Screening crystals that contain nitrogen for a target density

TPSS calculations in VASP, one candidate at a time, are used to find which of 14 crystals that contain nitrogen reaches a density of 9.829 g/cm³ within 0.200 g/cm³.

Each candidate's mean atomic mass is available beforehand:

| candidate | structure | mean atomic mass (u) |
|---|---|---|
| TiN | P6_3/mmc | 30.94 |
| InBN2 | P3m1 | 38.41 |
| Sc3BN4 | R-3m | 25.21 |
| AlIn3N4 | Cm | 53.43 |
| AlGa2N3 | P3m1 | 34.74 |
| InN | NiAs type | 64.41 |
| ZrNb2WN4 | P3m1 | 64.61 |
| Hf2CN4 | P-3m1 | 60.72 |
| YInN2 | R-3m | 57.94 |
| InN | WC type | 64.41 |
| TiNbMoN3 | Imm2 | 46.46 |
| Sc2InN3 | P-3m1 | 41.13 |
| TiNbWN3 | Imm2 | 61.11 |
| AlB3N4 | P-43m | 14.43 |

For crystals that contain nitrogen, earlier results link a higher mean atomic mass mostly to a higher density. This guides the selection.

The first candidate, Hf2CN4, gives 8.166 g/cm³.

To raise the result, the next candidate has a higher mean atomic mass: ZrNb2WN4 at 64.61 u, yielding 9.765 g/cm³.

The search stops here: this is the crystal sought.